Question: which of 16 crystals of space group P2_1/c has a bulk modulus of 168.9 GPa, within 9.0 GPa? Bulk modulus was calculated one candidate at a time with SevenNet-0 in SevenNet.

Each candidate already has a calculated formation energy from earlier work. These are the values:

| candidate | formation energy (eV/atom) |
|---|---|
| Na2CuSi2O6 | -2.1563 |
| Na2TaSbO6 | -2.1492 |
| TaNbO4 | -2.5553 |
| ScTaO4 | -3.2286 |
| CdGeN2 | 0.0686 |
| Sr2HfNbO6 | -3.0708 |
| MgGeN2 | -0.5610 |
| LuTaO4 | -3.3181 |
| LuScAl2S6 | -1.3903 |
| NbAlO4 | -2.6004 |
| GeSnN2 | 0.0683 |
| Rb2SrCaBr6 | -2.0948 |
| HfZn2SiO6 | -2.3280 |
| TiNbO4 | -2.6217 |
| HfO2 | -3.5941 |
| Rb2SrSnBr6 | -1.7213 |

The choice is guided by earlier results for crystals of space group P2_1/c, where a higher formation energy mostly came with a lower bulk modulus. I started with Sr2HfNbO6. Result: 151.4 GPa. The result is too low. LuTaO4, whose formation energy is -3.3181 eV/atom and so lower, gives 77.5 GPa. LuTaO4 breaks the expected trend, which shows that formation energy does not account for everything. Since the value is too low, a lower formation energy is needed. HfO2, with -3.5941 eV/atom, gives 168.8 GPa. That is close enough to 168.9 GPa to be within the tolerance, so this crystal is the one sought.